A crystal with a longitudinal speed of sound of 5.88 km/s, within a tolerance of 0.04 km/s, is sought among 8 crystals of space group R-3m that contain molybdenum. Calculations are performed one crystal at a time, with PBEsol in the unnamed code. The table below lists the volume per atom of the candidates, as determined in earlier calculations.

```
candidate,volume per atom (Å³)
Ti3Mo2,15.713
Nb2Co3Mo,13.345
VMoC2,9.453
Nb2Fe3Mo,13.398
Zr3Mo2,18.969
ZrMoSi2,16.954
IrMo,14.594
Ta2Mo3,16.159
```

The choice of candidates is guided by earlier results for crystals of space group R-3m that contain molybdenum, in which a larger volume per atom mostly goes with a lower longitudinal speed of sound.

Starting with Zr3Mo2, a value of 5.01 km/s was obtained.

Being below the target, the result points to a smaller volume per atom. For ZrMoSi2 (volume per atom 16.954 Å³), the calculation gave 5.91 km/s.

This is within the tolerance of the target, so this crystal is the one sought, and the search was ended after two runs.